Selecting among crystals of three elements by their elastic constant C13

Which of 10 crystals of three elements has an elastic constant C13 of 21.5 GPa, within 4.0 GPa? The elastic constant C13 was calculated for one candidate at a time with PET-MAD-S 1.6 in UPET 0.3.1. Values of the mean nearest-neighbour distance from earlier calculations are available for all candidates and are shown in the table.

```
candidate          mean nearest-neighbour distance (Å)
Ca4GaSb (R-3m)                                   3.115
ScInN2 (P4/mmm)                                  2.286
GaAlP2 (R3m)                                     2.365
Hf3Nb2C5 (I4/mmm)                                2.260
SiSnAs2 (I-42d)                                  2.501
MgIn2As2 (R-3m)                                  2.724
Cd2Hg5S7 (R3m)                                   2.559
ZrW2C3 (P-3m1)                                   2.211
Zn4Te3Se (R3m)                                   2.572
GaInSb2 (P-4m2)                                  2.717
```

For crystals of three elements, earlier results indicate that the elastic constant C13 is mostly lower where the mean nearest-neighbour distance is larger. The choice of candidates follows this tendency.

1. The search begins with GaInSb2, which gives 33.8 GPa.
2. The value lies above the target. MgIn2As2, whose mean nearest-neighbour distance is larger at 2.724 Å, is therefore calculated next and gives 34.0 GPa.
3. Against the rule of thumb, MgIn2As2 takes the result further from the target. This indicates that the mean nearest-neighbour distance does not account for everything, and the search is continued. The next candidate is Ca4GaSb, selected for its larger mean nearest-neighbour distance of 3.115 Å, since the previous value was too high. Its result is 22.9 GPa.

This is the crystal that was looked for, and the search concludes after three runs.